Among 9 crystals of space group I4/mmm that contain oxygen, we seek one whose elastic constant C33 is 103.9 GPa, to within 4.0 GPa. Each candidate is calculated in turn with MACE-MPA-0, using MACE.

We begin from the values of mean nearest-neighbour distance found in earlier calculations, which are given for each candidate in the table.

```
candidate,mean nearest-neighbour distance (Å)
Sr8Sb4H2O,2.78
Sr4As2O,2.75
Ba3Au2O6,2.30
Al2SeO2,2.13
Na5Au3O4,2.20
Y4Sb2O,2.69
InCd2AsO2,2.35
Sr4Bi2O,2.90
Sr4Sb2O,2.86
```

The choice is guided by a tendency seen in earlier results for crystals of space group I4/mmm that contain oxygen: a larger mean nearest-neighbour distance mostly goes with a lower elastic constant C33.

The search starts at InCd2AsO2, whose calculated elastic constant C33 is 127.9 GPa.

Since the value is too high, the next candidate should have a larger mean nearest-neighbour distance. We choose Y4Sb2O (2.69 Å), which gives 104.7 GPa.

This meets the requirement, and the search is complete after two runs.